### SrEuO2 (P2/m): finding the strain along [001] under uniaxial stress that gives the wanted density

Goal for SrEuO2 (P2/m): find the strain along [001] under uniaxial stress that gives a density of 6.539 g/cm³, to within 0.007 g/cm³. Runs are done in UPET 0.3.1 at the PET-OMat-S level. Runs can be done only at 0, +1.2, +2.4 and +3.6 %.

Run 1, at 0 %, yields 6.622 g/cm³. Stretching a crystal usually lowers its density. With the value too high, that points to +2.4 % as the next setting. Result: 6.536 g/cm³. This meets the target of 6.539 g/cm³. Search ends. By interpolation, the 6.539 g/cm³ mark falls near +2.32 %.